Take 14 crystals of three elements. We're looking for a density of 3.1 g/cm³, to within 0.2 g/cm³. We compute one candidate at a time, with LDA in VASP.

The table lists the mean atomic mass for each candidate. We have those numbers already.

| candidate | structure | mean atomic mass (u) |
|---|---|---|
| CdPbS2 | P4/mmm | 95.9 |
| KPbO3 | cubic perovskite | 58.9 |
| SrAlSi | P-6m2 | 47.6 |
| CsGeBr3 | cubic perovskite | 89.1 |
| LuMnIn | P-6m2 | 114.9 |
| SrCoO3 | cubic perovskite | 38.9 |
| CsCdCl3 | P4/mmm | 70.3 |
| ScAl3N4 | Imm2 | 22.7 |
| NaMgF3 | cubic perovskite | 20.9 |
| ZnCd3S4 | P-43m | 66.4 |
| Na3SbH | Pm-3m | 38.3 |
| Bi2TeSe2 | R-3m | 140.7 |
| InW2O6 | Fm-3m | 64.3 |
| LaCuSb2 | P4/nmm | 111.5 |

Here is a useful trend. Among crystals of three elements, when the mean atomic mass is higher, the density is mostly higher too. Earlier results show this. We follow it.

The first run is LuMnIn, and it gives 9.6 g/cm³. The value is too high, so we move to a lower mean atomic mass. We take NaMgF3 (20.9 u) and get 3.1 g/cm³. So this is the crystal we were looking for.